Crystals of space group Pm-3n: selection by maximum zone-centre phonon frequency without LO shift

Candidates are drawn from 10 crystals of space group Pm-3n, and for each in turn the maximum zone-centre phonon frequency without LO shift is calculated with PBEsol in VASP 6.6.1. The aim is a value of 329 cm⁻¹, within 4 cm⁻¹. The following table gives, for each candidate, the mean nearest-neighbour distance as found in earlier calculations.

```
candidate	mean nearest-neighbour distance (Å)
Ta3Si	2.6120
Hf3Pt	2.7428
V3Ir	2.4349
Cr3Ge	2.3305
V3Rh	2.4293
AlMo3	2.5346
TaNb3	2.6964
Nb3Rh	2.6280
Nb3Os	2.6287
Nb3Ir	2.6301
```

For crystals of space group Pm-3n, earlier calculations indicate that the maximum zone-centre phonon frequency without LO shift is mostly lower where the mean nearest-neighbour distance is larger. The selection of candidates follows this trend.

The first calculation, for Nb3Os, yields 307 cm⁻¹. With the result below the target, Ta3Si follows, having a mean nearest-neighbour distance of 2.6120 Å, which is smaller. Its result is 264 cm⁻¹. Ta3Si does not follow the expected tendency: its result moves away from the target, so factors other than the mean nearest-neighbour distance play a part. With the result below the target, V3Rh follows, having a mean nearest-neighbour distance of 2.4293 Å, which is smaller. Its result is 328 cm⁻¹. As the value meets the target of 329 cm⁻¹ within the tolerance, the search ends with this crystal.